# Candidates among crystals that contain silicon for a required minimum direct gap

The task is to find, among 10 crystals that contain silicon, one whose minimum direct gap equals 1.28 eV within 0.20 eV. Each candidate is calculated in turn with ABINIT 10.8.3 at the G0W0@PBE level. Structural relaxation was carried out in advance with r2SCAN. Each candidate is listed with its mean atomic mass, which is known beforehand.

```
candidate,mean atomic mass (u)
Si3Ge (P3m1),39.2
Si3Ge2Sn (P3m1),58.0
SiC (wurtzite),20.0
Si3Sn (P-4m2),50.7
SiGeO4 (Cmmm),27.5
SrAlSiH (P3m1),35.9
Si3Ge (P-4m2),39.2
SiSn (wurtzite),73.4
Si2GeSn (P-4m2),61.9
SiGe3 (P-4m2),61.5
```

Earlier results for crystals that contain silicon show that a higher mean atomic mass mostly goes with a smaller minimum direct gap. This is used to guide the choice of candidates. The first candidate is Si2GeSn, and its minimum direct gap comes out as 0.65 eV. Too low a value calls for a lower mean atomic mass, and Si3Ge2Sn, with 58.0 u, is calculated next, yielding 0.63 eV. With Si3Ge2Sn, the distance to the target increases, so the mean atomic mass cannot be the only relevant quantity. The search is carried on. As the value lies below the target, Si3Sn is selected, having a lower mean atomic mass of 50.7 u. It gives 0.91 eV. The value falls short of the target. Next, Si3Ge (P3m1) is chosen for its lower mean atomic mass (39.2 u), and 1.22 eV is obtained. This is the crystal that was sought, and the search ends after four runs.